## AlAg (Cmmm): finding the pressure that gives a chosen lattice parameter c

At which pressure does the lattice parameter c of AlAg (Cmmm) come to 4.5590 Å, within 0.0060 Å? I answered this with r2SCAN calculations in GPAW. The settings are limited to 0, 2.5, 5 and 10 GPa, so any run has to use one of them.

I started at 0 GPa, which gave 4.6081 Å. The current value is too high. Pressure usually shortens the lattice parameters, so I chose 5 GPa as the next setting. It gave 4.5392 Å. Drawing a straight line through the last two results, I expected the target near 3.6 GPa. The closest setting I could use was 2.5 GPa, which gave 4.5711 Å. This search ended without a match. 2.5 GPa and 5 GPa are next to each other among the available settings, and their results enclose 4.5590 Å, yet both fall outside the tolerance. I record 2.5 GPa as the closest, with 4.5711 Å. Interpolating linearly between them puts the target at about 3.4 GPa.